For Sr2MnFeO6 (Fm-3m) I look for the pressure at which the density comes to 5.777 g/cm³, within 0.010 g/cm³, using PBE calculations in Quantum ESPRESSO. The runs I have available cover 0, 2.5, 5 and 7.5 GPa and nothing in between.

At 0 GPa I obtain 5.527 g/cm³. The current result is too low. I use the fact that pressure raises the density, so 5 GPa is the natural next step. It gives 5.700 g/cm³.

A straight line through the last two runs reaches the target at about 7.2 GPa. The nearest setting available is 7.5 GPa, which gives 5.781 g/cm³. The result lies within the tolerance of the target, so I am done after three runs.